The task is to find which of 12 crystals of space group I-4m2 has a minimum optical phonon frequency of 77 cm⁻¹, within 5 cm⁻¹. The minimum optical phonon frequency is calculated for one candidate at a time with PET-OMAD-S in UPET 0.3.1.

Values of bulk modulus for each candidate, from earlier calculations, are listed below.

```
candidate   bulk modulus (GPa)
Ga5SbAs4                    59
Al5As2P3                    77
Si4GeSn                     74
TiWMo2Si8                  185
GaIn2Sb2P                   50
Ti2Mo2CN                   186
AlGa2N3                    185
MgScSe2I                    42
AlGa2As2N                   89
Si4Ge5Sn                    69
Al2InN3                    173
GaIn2SbAs2                  49
```

Earlier results for crystals of space group I-4m2 show that those with a higher bulk modulus mostly have a higher minimum optical phonon frequency. This guides the choice of candidates. The search starts with Si4Ge5Sn, which gives 46 cm⁻¹. The result falls short of the target. The next candidate has a higher bulk modulus: AlGa2As2N (89 GPa), which gives 73 cm⁻¹. The result matches the target, which identifies this crystal as the one sought and ends the search.